# Target longitudinal speed of sound within crystals of three elements

This entry searches 11 crystals of three elements for a longitudinal speed of sound of 6.6 km/s. A deviation of 0.1 km/s is accepted. Each candidate is calculated in turn with PBEsol in VASP.

The table below lists one value per candidate. That value is the mean nearest-neighbour distance, taken from earlier calculations.

```
candidate          mean nearest-neighbour distance (Å)
GaCd3N (Pm-3m)                                  2.4692
Sc2AlN3 (I-4m2)                                 2.0116
InBAs2 (R3m)                                    2.2244
ZnSnTe2 (P4/mmm)                                2.9937
Ni8WMo (P4/m)                                   2.5013
CdHg5Se6 (P31m)                                 2.6524
ZrSiS4 (I4_1/amd)                               2.2073
La2CdS4 (spinel)                                2.6675
SrCuN (P6_3/mmc)                                2.3539
BaLiAs (P-6m2)                                  2.8783
Zn3CdS4 (P3m1)                                  2.3419
```

For crystals of three elements, the mean nearest-neighbour distance and the longitudinal speed of sound tend to move in opposite directions. A larger mean nearest-neighbour distance usually means a lower longitudinal speed of sound. The search uses this pattern.

1. The calculation for ZnSnTe2 comes first. Its longitudinal speed of sound is 3.5 km/s.
2. The value is too low. The search moves to a smaller mean nearest-neighbour distance. For SrCuN, with 2.3539 Å, the result is 5.1 km/s.
3. This is below the target. The next candidate should have a smaller mean nearest-neighbour distance. The choice is Sc2AlN3 (2.0116 Å), which gives 8.3 km/s.
4. The last two results, joined by a straight line, suggest a mean nearest-neighbour distance of about 2.1934 Å. Among those left, ZrSiS4 (2.2073 Å) is closest, and it gives 6.6 km/s.

This is the crystal sought. The search stops after four runs.